Using VASP 6.6.1 at the PBEsol level, we calculate the band gap of 13 crystals of space group Pm one at a time until a value of 1.73 eV, within 0.10 eV, is found. Earlier calculations provide the formation energy for every candidate, as summarised in the following table.

\begin{tabular}{lr}
\hline
candidate & formation energy (eV/atom) \\
\hline
Al6Sb2As3P & -0.3060 \\
Ni2AuPtSi4 & -0.4102 \\
TiNbVWO8 & -2.5573 \\
Ni5PtSi4Ge2 & -0.4505 \\
Ga3InS4 & -0.5707 \\
Cs2Ag4IBrCl4 & -0.9608 \\
Ca2BrCl3 & -2.3755 \\
In6Sb5N & 0.0701 \\
AlIn3O6 & -1.8132 \\
RbNa3Li4O4 & -1.4620 \\
Ga2Au2Bi3Sb & 0.0000 \\
CoNi2PdB4 & -0.2441 \\
YCd2BiBr2O4 & -1.7073 \\
\hline
\end{tabular}

For crystals of space group Pm, earlier data suggest that the band gap is mostly smaller where the formation energy is higher, which is used to direct the search.

We begin with Al6Sb2As3P, for which the band gap is 0.64 eV.

With the value too low, a lower formation energy is sought, and Cs2Ag4IBrCl4 (-0.9608 eV/atom) is selected. It returns 2.08 eV.

The last two results, joined by a straight line, point to a formation energy of about -0.8016 eV/atom. Among the candidates left, Ga3InS4 is nearest, with -0.5707 eV/atom, and gives 1.70 eV.

The result agrees with 1.73 eV within the tolerance, so this crystal is the one sought.